At which pressure does the product of resistivity and mean free path of ZrN (rock salt) reach 6.55 ×10⁻¹⁶ Ω m², within 0.01 ×10⁻¹⁶ Ω m²? Calculations with PBEsol in VASP 6.6.1 answer this. Calculations can be run only at the settings 0, 2.5, 5 and 7.5 GPa, so the answer has to be taken from among these values.

The first run, at 0 GPa, gives 6.59 ×10⁻¹⁶ Ω m². The first run used a setting at one end of the available range, and its result was too high. Only settings on one side of it remain, so the next run uses 5 GPa, which gives 6.51 ×10⁻¹⁶ Ω m². The last two results, joined by a straight line, reach the target at about 2.5 GPa. A run at 2.5 GPa, the nearest setting, gives 6.55 ×10⁻¹⁶ Ω m². This is close enough to the target to fall within the tolerance, and the search finishes with three runs.